The aim here is to find the biaxial strain in the (0001) plane at which Nd2AlGaO6 (R-3) has a density of 6.7 g/cm³ to within 0.1 g/cm³. We address this with SevenNet-l3i5 in SevenNet 0.13.0. Runs are available at -1.5, 0, +1.5 and +3 % and at no other settings.

Our first calculation was done at 0 %. It yields 7.0 g/cm³. The value so far is too high. Since stretching a crystal usually lowers its density, the next run moved to +3 %, which gave 6.7 g/cm³. This is within the tolerance of the target value, so the search ends here after two runs.